## Screening crystals of three elements for a target formation energy

This entry follows a search through 13 crystals of three elements for a formation energy of -0.470 eV/atom, within 0.080 eV/atom. Each candidate is calculated in turn with revPBE, using SIESTA 5.4.2.

From earlier calculations, the candidates have the following values of mean nearest-neighbour distance:

| candidate | structure | mean nearest-neighbour distance (Å) |
|---|---|---|
| HfTaC2 | R-3m | 2.2706 |
| BiFeO3 | Pnma | 2.1099 |
| NiRu3Si4 | Pm | 2.4186 |
| Ni4Si3Ge | R3 | 2.4016 |
| Co4Si3Ge | Pm | 2.3123 |
| Ru4Si3Ge | R3 | 2.4256 |
| WMoO6 | R-3m | 1.9182 |
| MgSc2C2 | P-3m1 | 2.3755 |
| WSnO5 | I4mm | 1.8811 |
| AlBi3N4 | P-43m | 2.1468 |
| AlGaO3 | R32 | 1.9277 |
| AlGa5Sb6 | Cm | 2.7203 |
| HfWO4 | Cmmm | 2.0536 |

In earlier results for crystals of three elements, the ones with a larger mean nearest-neighbour distance have mostly had a higher formation energy too. We use this to pick the next candidate.

1. A first calculation for AlGaO3 gives a formation energy of -2.216 eV/atom.
2. The result is below the target, so the next candidate should have a larger mean nearest-neighbour distance. NiRu3Si4, with 2.4186 Å, comes out at -0.524 eV/atom.

That fits, so the search stops with this crystal.